### Search for a target band gap among crystals of space group P31m

This section searches 8 crystals of space group P31m for a band gap of 0.954 eV, with a tolerance of 0.030 eV. The band gap of each candidate is computed in turn with SIESTA 5.4.2 at the PBEsol+D3 level. For each candidate, the volume per atom is already known from earlier calculations and is shown in the table.

| candidate | volume per atom (Å³) |
|---|---|
| Cd5HgSeS5 | 24.849 |
| Al5InP6 | 21.205 |
| Al5InN6 | 11.144 |
| Cd6SeS5 | 24.725 |
| Al5InAs6 | 23.735 |
| AlGa3In2N6 | 12.468 |
| Al5InSb6 | 29.974 |
| Cd6Se5S | 26.974 |

For crystals of space group P31m, earlier results indicate that the band gap is mostly smaller when the volume per atom is larger. This rule guided the next choice.

Starting with Al5InAs6, the calculated band gap is 1.582 eV. The result is too high, so a crystal with a larger volume per atom is chosen next: Al5InSb6, with 29.974 Å³. It gives 0.936 eV. This is the crystal being searched for, and the search ends after two runs.